This search looked among 11 crystals that contain silicon for one with a density of 7.417 g/cm³, within 0.200 g/cm³. Candidates were calculated one after another using PET-OMat-S+D3(BJ) in UPET 0.3.1. The table below gives the known mean atomic mass of each candidate.

```
candidate      structure  mean atomic mass (u)
Cu2HgSiTe4           I-4                   108
Ca2SiO4           I4/mmm                    25
SiO2            I4_1/amd                    20
TiSiC2              P3m1                    25
ZrHf3Si4S4          I4mm                    72
SiGeO4            Pmn2_1                    27
HfSiO4          I4_1/amd                    45
SiTeS               Ima2                    63
SiS2            P4_2/nmc                    31
Ru4SiGe3              R3                    81
Sr2CaGa3Si3H3         R3                    43
```

Candidates were chosen using a trend seen in earlier results for crystals that contain silicon, where a higher mean atomic mass mostly came with a higher density.

1. The first calculation, for Ru4SiGe3, gave a density of 9.775 g/cm³.
2. To bring the value down, a lower mean atomic mass was needed. HfSiO4, with a mean atomic mass of 45 u, came next and gave 6.924 g/cm³.
3. Since the value was too low, SiTeS was calculated next, as its mean atomic mass of 63 u was higher. The result was 3.616 g/cm³.
4. Against expectation from the mean atomic mass, the result for SiTeS moved away from the target. The search continued with other candidates. Since the value was too low, ZrHf3Si4S4 was calculated next, as its mean atomic mass of 72 u was higher. The result was 7.382 g/cm³.

This was the crystal that had been looked for, and the search ended after four runs.